Calculations with LAK (VASP) were used to establish which pressure brings the mean nearest-neighbour distance of AlNi3 (Fm-3m) to 2.447 Å, with a tolerance of 0.002 Å. At 0, 3, 6 and 12 GPa, and at no other setting, runs could be performed.

A value of 2.460 Å is obtained in the first run, at 0 GPa.

The value obtained so far is too high. Since pressure usually brings the atoms closer together, the next run uses 3 GPa, which gives 2.447 Å. That is close enough to 2.447 Å, and the search concludes after two runs.